Runs with PET-OMAD-S in UPET are used to find the strain along [0001] under uniaxial stress at which Ti4MoN5 (R-3m) reaches a transverse strain of -1.113 %. A deviation of up to 0.100 % is accepted. Calculations are available only at -3, -1.5, +1.5 and +3 %.

The starting point is -1.5 %. There the value is 0.538 %.

A result that is too high calls for a change of setting. The change is chosen because a crystal that is stretched in one direction usually shrinks across it. +3 % is taken next. It yields -1.073 %.

The tolerance is met. The search took two runs in total.